Finding the biaxial strain in the (001) plane that gives Li2PtH6 (Fm-3m) the wanted electronic permittivity

For Li2PtH6 (Fm-3m), we search for the biaxial strain in the (001) plane that gives an electronic permittivity of 4.38 within 0.01, calculating each setting with PBEsol in Quantum ESPRESSO 7.5. Keep in mind that calculations are available only at 0, +1.2, +2.4 and +3.6 %, so the answer has to be one of these settings.

We start at 0 % and obtain 4.44. Result of the first run, at an extreme setting: too high. Settings on one side are therefore excluded, and +2.4 % is run next. It gives 4.33. From the last two runs, a linear estimate gives roughly +1.3 %. The closest available choice is +1.2 %, where we find 4.38. This is within the tolerance, so the search stops here.